This section describes a search: at which biaxial strain in the (100) plane does the maximum zone-centre phonon frequency without LO shift of Al2CoNi (P4/mmm) come to 376 cm⁻¹, within 2 cm⁻¹? The calculations were done with PBEsol, using VASP. We can run the calculation at -1.2, 0, +1.2 and +2.4 %, and at no other setting.

Our starting point is 0 %, which gives 387 cm⁻¹. This is too high, and one run does not tell us which way to go, so a second run is made at +2.4 %. It gives 362 cm⁻¹.

A straight line through the last two runs reaches the target at about +1.1 %. The nearest available setting is +1.2 %, which gives 375 cm⁻¹. This meets the target of 376 cm⁻¹ within the tolerance, so no further runs are needed.